# Finding a target minimum direct gap within crystals that contain strontium

Using HSE06@PBE in GPAW 26.7.0, I calculate the minimum direct gap of 12 crystals that contain strontium one at a time until one gives 4.11 eV within 0.20 eV. The crystal structures had been relaxed with PBEsol before these calculations. The mean atomic mass of each candidate is already known and is listed below.

| candidate | structure | mean atomic mass (u) |
|---|---|---|
| Sr2ZnWO6 | P2_1/c | 52.05 |
| SrClF | P6_3/mmc | 47.36 |
| SrTaSbO6 | F-43m | 54.04 |
| SrLi2SnS4 | I-42m | 43.56 |
| NaSr2AsI2 | P-6m2 | 87.83 |
| SrAgPO4 | Cmcm | 41.49 |
| SrPbSb4O12 | P-31m | 54.10 |
| Sr2SbCl | P3m1 | 83.11 |
| Sr3P4 | Fdd2 | 55.25 |
| SrCa3O4 | C2/m | 33.98 |
| Sr2PtSeO6 | C2/m | 54.53 |
| Sr2ZrPbO6 | Fm-3m | 56.97 |

Earlier results for crystals that contain strontium show that those with a higher mean atomic mass mostly have a smaller minimum direct gap. I used this to choose among the candidates. The first candidate is Sr2PtSeO6, with a minimum direct gap of 3.87 eV. To bring the value up, I pick Sr2ZnWO6, with a lower mean atomic mass (52.05 u), and get 5.14 eV. To bring the value down, I pick SrPbSb4O12, with a higher mean atomic mass (54.10 u), and get 4.15 eV. With this result, the search is complete. This is the crystal I was after.